In-plane stress of Mg2TeSe (I-42d) as a function of biaxial strain in the (001) plane

Calculations with r2SCAN in the unnamed code are used to determine the biaxial strain in the (001) plane at which Mg2TeSe (I-42d) has an in-plane stress of 0.504 GPa, within 0.100 GPa. Calculations are available only at -2.4, -1.2, +1.2 and +2.4 %, so the question can be answered only for these settings.

A first calculation is made at -2.4 % and gives -1.118 GPa.

Given that more stretching needs more tensile stress, and that the present value is too low, the setting -1.2 % follows. Its result is -0.532 GPa.

From a straight line through the latest two points, the target is expected at about +0.9 %. The next run therefore uses +1.2 %, the closest available setting, and yields 0.480 GPa.

That value is acceptable, and the search is complete.

In order of execution, the runs are summarized in the table below.

```
strain (%)  in-plane stress (GPa)
-2.4                       -1.118
-1.2                       -0.532
1.2                         0.480
```